Problem: find one of 14 crystals that contain indium with a minimum direct gap of 3.034 eV, allowing 0.100 eV. Calculations use HSE06 in the unnamed plane-wave code, one candidate at a time. The geometries used here come from an earlier relaxation with r2SCAN. For all candidates, the mean atomic mass is available beforehand:

| candidate | mean atomic mass (u) |
|---|---|
| LaInSe3 (Pnma) | 98.13 |
| NbInO4 (P2/c) | 45.29 |
| In3As2P (Pmm2) | 87.55 |
| Ga4In3P7 (R3m) | 60.01 |
| YIn3O6 (R3) | 52.94 |
| Ba3In2O6 (I4/mmm) | 67.06 |
| AlGa3InAs5 (R3m) | 72.56 |
| GaInS3 (P6_3/mmc) | 56.14 |
| InTlTe2 (I4/mcm) | 143.60 |
| K2InBO4 (F-43m) | 33.48 |
| GaIn2Cu3O6 (C2/m) | 48.83 |
| GaIn3As4 (R3m) | 89.23 |
| In2CuPSe2 (I-4m2) | 80.35 |
| Mg2GaIn3O8 (R-3m) | 42.20 |

Among crystals that contain indium, a higher mean atomic mass mostly goes with a smaller minimum direct gap, according to earlier results. The search uses this rule. The first run concerns GaInS3 and gives 0.873 eV. This is too low, so a crystal with a lower mean atomic mass is tried next: K2InBO4, whose mean atomic mass is 33.48 u. It gives 3.662 eV. A straight line through the last two results puts the target at a mean atomic mass of about 38.58 u. Of the remaining candidates, Mg2GaIn3O8 comes nearest (42.20 u). It gives 3.633 eV. The result exceeds the target. We therefore choose YIn3O6, whose mean atomic mass is higher (52.94 u), and obtain 3.590 eV. Result: no crystal found. The target was 3.034 eV, and by the guiding rule the mean atomic mass of a suitable crystal should lie between 52.94 u and 56.14 u. None of the candidates not yet tried has mean atomic mass in this interval. The nearest value obtained was 3.590 eV, for YIn3O6.